# Identifying a crystal of specified density among crystals of space group Fmm2

Which of 14 crystals of space group Fmm2 has a density of 11.6 g/cm³, to within 0.3 g/cm³? To answer this, candidates are calculated one after another with PBE in VASP.

The candidates are listed below together with their mean atomic mass, which is known beforehand.

```
candidate,mean atomic mass (u)
MnFe2NiB2,41.16
Ga2Tl2Te3Se,126.25
ZnGa,67.55
Ni8BiSbAs6,78.11
Fe2PdPtB2,72.47
V5W3Ge,97.65
W5Si7Ge3,88.91
Al2Ga2PN3,33.30
NiAu2Pd2Pt3,156.34
Cs2Ag2I3Cl3,96.86
Si3Pb,72.86
W3GeSn5,135.30
Nb2W2C3N,75.44
Si3C,24.07
```

In earlier results for crystals of space group Fmm2, the crystals with a higher mean atomic mass mostly also have a higher density. The search makes use of this. The first candidate is W5Si7Ge3, with a calculated density of 10.4 g/cm³. The value is below the target. A higher mean atomic mass is therefore sought, and V5W3Ge (97.65 u) is calculated next, giving 11.2 g/cm³. This is too low, so a crystal with a higher mean atomic mass is taken next. The choice is Ga2Tl2Te3Se, with a mean atomic mass of 126.25 u, and it gives 6.7 g/cm³. The value obtained for Ga2Tl2Te3Se runs counter to the rule of thumb and lies further from the target. Other influences besides the mean atomic mass are thus at work, and the search goes on. As the result falls short of the target, the next candidate should have a higher mean atomic mass. NiAu2Pd2Pt3, at 156.34 u, is chosen and yields 16.6 g/cm³. A straight line through the last two results puts the target at a mean atomic mass of about 141.14 u. Of the remaining candidates, W3GeSn5 comes closest, at 135.30 u, and gives 11.7 g/cm³. This result matches the target within the tolerance, so the crystal is the one being looked for. The search required five runs.